A crystal with a maximum zone-centre phonon frequency without LO shift of 515.00 cm⁻¹, to within 20.00 cm⁻¹, is to be found among 12 crystals that contain magnesium. Each candidate is calculated in turn with r2SCAN in the unnamed plane-wave code. The candidates are listed below together with their known mean atomic mass.

\begin{tabular}{lr}
\hline
candidate & mean atomic mass (u) \\
\hline
Mg4Te3Se (Pm) & 70 \\
MgCu2SiS4 (I-42m) & 38 \\
MgCu2SnS4 (I-42m) & 50 \\
Li2MgSn (P4/mmm) & 39 \\
Mg3ZnIn2 (P-62m) & 61 \\
MgGeP2 (I-42d) & 40 \\
MgCdPb2As4 (I-4) & 106 \\
MgAl2O4 (spinel) & 20 \\
MgCdHg3Te5 (Imm2) & 138 \\
Mg4Te3Se (P-4m2) & 70 \\
MgZrF6 (R-3) & 29 \\
Mg2ZnCd2Te5 (R3m) & 98 \\
\hline
\end{tabular}

For crystals that contain magnesium, earlier results indicate that the maximum zone-centre phonon frequency without LO shift mostly falls as the mean atomic mass rises. Candidates were therefore chosen on this basis.

Mg4Te3Se (Pm) is calculated first. A maximum zone-centre phonon frequency without LO shift of 285.50 cm⁻¹ is obtained. The last value lies below the target. Moving to a lower mean atomic mass, MgAl2O4 (20 u) is calculated, and 769.63 cm⁻¹ is obtained. A straight line through the last two results puts the target at a mean atomic mass of about 46 u. Of the remaining candidates, MgCu2SnS4 comes closest with 50 u, and it gives 367.26 cm⁻¹. A straight line through the last two results puts the target at a mean atomic mass of about 39 u. Of the remaining candidates, Li2MgSn comes closest (39 u), and it gives 363.82 cm⁻¹. The result for Li2MgSn has moved away from the target, against the rule of thumb, so the mean atomic mass is not all that counts. The search is continued. Since the value is too low, a candidate with a lower mean atomic mass is chosen. MgZrF6 (29 u) gives 655.20 cm⁻¹. The straight line through the two latest results indicates a mean atomic mass of about 34 u. Among those left, MgCu2SiS4, at 38 u, is nearest. It yields 503.15 cm⁻¹. The target 515.00 cm⁻¹ is thereby met, so this crystal was taken as the one looked for.